**Selection of a crystal with a prescribed band gap from crystals of four elements**

The aim is to identify, among 10 crystals of four elements, a crystal whose band gap is 2.00 eV to within 0.08 eV. Candidates are calculated one after another with PBEsol using VASP. Each candidate's formation energy has already been calculated. The values are given in the table below.

```
candidate	structure	formation energy (eV/atom)
Ti4SN4O	Cm	-1.599
ZrHf2TiN4	P2/m	-1.945
MgZn4Cd3O8	R-3m	-1.393
Li2TaAsO6	R-3	-2.186
CsTlP2S6	Imm2	-0.527
BaNiPdAs2	I-4m2	-0.680
CoNi2IrSi8	R-3m	-0.522
GaIn4As3N8	P3m1	0.249
Si2SnS2O4	P1	-1.783
BaHfBi2O6	R32	-2.021
```

For crystals of four elements, earlier results indicate that formation energy and band gap mostly move in opposite directions. Candidates with a higher formation energy are therefore expected to have a smaller band gap.

1. Calculated first, Ti4SN4O has a band gap of 1.80 eV.
2. This result is too low. A crystal with a lower formation energy is therefore next. This is Si2SnS2O4, with a formation energy of -1.783 eV/atom. It gives 2.03 eV.

With this result the target of 2.00 eV is met within the tolerance, and this crystal is therefore the answer.